Here we ask which of 11 crystals that contain silicon comes within 0.200 eV of a minimum direct gap of 5.578 eV. Calculations with MS2 in VASP 6.6.1 are run for one candidate after another. Before these calculations, all structures were relaxed with PBE. The following table gives the known mean atomic mass for every candidate.

```
candidate  structure  mean atomic mass (u)
SiO2          rutile                    20
RuSi           P2_13                    65
AlTlSiO4        P6_3                    46
Si3N4         P6_3/m                    20
YScSi2O7          C2                    27
Si4GeSn         Imm2                    51
Si2GeN4           Pm                    26
SiGeO4        Pmn2_1                    27
TiSiO4          Cmmm                    23
YAlSi2O7          C2                    26
Hf2SiGeO8        I-4                    49
```

Earlier results for crystals that contain silicon show that those with a higher mean atomic mass mostly have a smaller minimum direct gap. We use this to guide the choice among the candidates. First up is SiGeO4. Its minimum direct gap is 2.939 eV. The result is below the target. We therefore move to a lower mean atomic mass and try SiO2 (20 u), which gives 5.650 eV. This is the crystal that meets the target, found after two runs.